Screening crystals of three elements for a target minimum direct gap

Among 12 crystals of three elements, we look for one whose minimum direct gap equals 5.104 eV, within 0.100 eV, calculating one candidate after another with HSE06 in the unnamed plane-wave code. The crystal structures come from a prior relaxation with PBEsol.

Below, each candidate appears with its known mean atomic mass.

```
candidate  structure  mean atomic mass (u)
WSnO5             Pm                  54.6
In5Sb2P3       I-4m2                  91.1
NbGaO4         P-4m2                  37.8
MnIn2O4       spinel                  49.8
Ba3Sc2O6      I4/mmm                  54.4
ScHO2           Pa-3                  19.5
NaInSe2         R-3m                  73.9
YInO3            R3c                  50.3
Mg5Cd2O7        C2/m                  32.7
LaIn2N3        P-3m1                  68.4
MgZn3S4         P3m1                  43.6
TiPb2O6         C222                  62.0
```

Earlier results for crystals of three elements show that those with a higher mean atomic mass mostly have a smaller minimum direct gap. This guides the choice of the next candidate.

1. We start with In5Sb2P3, which gives 0.545 eV.
2. Since the value is too low, the next choice is Mg5Cd2O7, with a lower mean atomic mass of 32.7 u. The calculation returns 4.061 eV.
3. Too low, so we turn to ScHO2, whose mean atomic mass of 19.5 u is lower. It gives 5.985 eV.

The search closes without a result after three runs. To reach 5.104 eV, the crystal needs mean atomic mass between 19.5 u and 32.7 u, according to the results so far and the search rule. The untried candidates all fall outside that range. Of the computed crystals, ScHO2 gives the closest value, 5.985 eV.